Goal of this search: a volume per atom of 9.86 Å³ for LiSiNO (Pca2_1), with a tolerance of 0.01 Å³. The setting varied is strain along [010] under uniaxial stress. Calculations use vdW-DF-C09 in SIESTA 5.4.2. The choice of settings is fixed. Calculations can be done at -3.6, -2.4, -1.2 and 0 %, and at no other values.

First try: 0 %. This gives 9.93 Å³. Here the result is too high. It is known that stretching a crystal usually gives it more volume. Following this, we try -2.4 %. It yields 9.78 Å³. By a straight line through the last two points, the target lies at about -1.1 %. The run at -1.2 %, the nearest setting, gives 9.86 Å³. That is close enough to 9.86 Å³. The search stops after three runs.